The aim is to find the biaxial strain in the (001) plane that brings the volume per atom of LiCl (rock salt) to 17.007 Å³, within 0.040 Å³. Each run is a PET-MAD-S 1.6 calculation in UPET. For reference, the available settings are -2, -1, 0, +1 and +2 %, and no others.

A first run is made at 0 %. The result is 16.779 Å³. It is known that stretching a crystal usually gives it more volume. With the current value too low, the next setting to try is +2 %, which yields 17.215 Å³. The last two points define a straight line that meets the target at about +1.0 %. At +1 %, the closest available setting, the value is 16.995 Å³. The value is now close enough to 17.007 Å³, and the search ends after three runs.